Question: for which biaxial strain in the (001) plane is the minimum direct gap of ScInCu2O4 (C2/m) equal to 1.334 eV, within 0.007 eV? I settle it with calculations at the AM05 level in SIESTA. Before these calculations, I relaxed the crystal structures with PBEsol. I can only carry out calculations at -2.25, -1.5, -0.75 and 0 % and at no other setting.

I start at 0 %, which gives 1.284 eV. I began with the setting at the end of the range. The value there is too low, so the remaining candidates all lie on one side, and I continue with -1.5 %, which gives 1.386 eV.

I draw a straight line through the last two results. It meets the target near -0.74 %, so I run at -0.75 %, the closest setting, and get 1.335 eV. The run at -0.75 % gives 1.335 eV, which lies within the tolerance. So the answer is -0.75 %, found in three runs.